PBEsol calculations in VASP, done one candidate at a time, are used to find which of 10 crystals of space group Imm2 that contain oxygen has a density within 0.200 g/cm³ of 7.011 g/cm³. We already have the mean atomic mass for each crystal, as follows.

```
candidate	mean atomic mass (u)
Be8S7O	20
SiGeSnPbO8	46
ScAl2GaO6	26
Zn3Be2O5	29
Zn4SnO5	46
SiSnC2O8	25
CaMgTi2O6	26
SrCuPbO3	68
BaCaZr2O6	46
Hf2GeSnO8	56
```

Earlier results for crystals of space group Imm2 that contain oxygen show that those with a higher mean atomic mass mostly have a higher density, and we use this to guide the choice. We start with Hf2GeSnO8, which gives 8.056 g/cm³. The result is too high. Going to a lower mean atomic mass leads us to SiGeSnPbO8 (mean atomic mass 46 u), with a result of 7.110 g/cm³. The result is within the tolerance, so this is the crystal we were looking for.